### Controlling the density of Ga2CuSiN4 (P-6m2) through the biaxial strain in the (0001) plane

Which biaxial strain in the (0001) plane brings the density of Ga2CuSiN4 (P-6m2) to 5.634 g/cm³, within 0.008 g/cm³, was established by successive MACE-MPA-0 calculations with MACE 0.3.16. Only the settings 0, +0.75, +1.5 and +2.25 % can be examined, as the runs are restricted to these values.

The value obtained at 0 %, the starting point, is 5.686 g/cm³.
Because stretching a crystal usually lowers its density, a result that is too high points to the side of the range where +0.75 % lies, and the run at that setting gave 5.634 g/cm³.
This lies within the tolerance, and the search ended there.